This memo reports a search among 14 crystals that contain arsenic for one with a longitudinal speed of sound of 6.675 km/s, to within 0.100 km/s. Candidates are calculated one after another with SevenNet-l3i5+D3(BJ) using SevenNet 0.13.0.

From earlier calculations, the volume per atom of each candidate is:

```
candidate              volume per atom (Å³)
Ga3In4As7 (R3m)                        26.1
Ga5SbAs2P2 (Imm2)                      22.7
In3As2P (C2)                           27.6
InAs (zinc blende)                     28.6
Ga3In2As4N (R3m)                       22.5
Al4BiAs3 (P3m1)                        24.8
Ga2AsP (P-4m2)                         21.4
Al5GaIn2Sb4As4 (P1)                    27.5
Al2AsP (P-4m2)                         21.4
AlIn4As4P (Cm)                         26.7
AuAsP2S7 (C2)                          22.4
GaInAs2 (P3m1)                         25.7
AlAsO3 (R3m)                           11.3
ScPdAs (half-Heusler)                  19.1
```

For crystals that contain arsenic, earlier results link a larger volume per atom to a lower longitudinal speed of sound in most cases. The choice of candidates follows that trend.

InAs was calculated first and gives 3.855 km/s. The value is below target. A smaller volume per atom should help, so ScPdAs (volume per atom 19.1 Å³) was run next and gives 4.790 km/s. That is too low, so a crystal with a smaller volume per atom is next: AlAsO3, with a volume per atom of 11.3 Å³. It gives 6.585 km/s. Target of 6.675 km/s met. This crystal is the one the search was after.